### Setting share of Bi replaced by Sb so that Bi2Te3 (C2/m) has the wanted lattice parameter a

Which share of Bi replaced by Sb gives Bi2Te3 (C2/m) a lattice parameter a of 7.58 Å, within 0.01 Å? Each run is a PBE+D3(BJ) calculation in GPAW. Calculations can be done at 0, 25, 50, 75 and 100 % only.

Initial setting 25 % gives 7.54 Å. Below target. To find the direction, a second run at 75 %: 7.43 Å. From a linear estimate, the target lies at about 7 %. Running the nearest setting, 0 %: 7.59 Å. This meets the target within the tolerance, and no further runs are needed.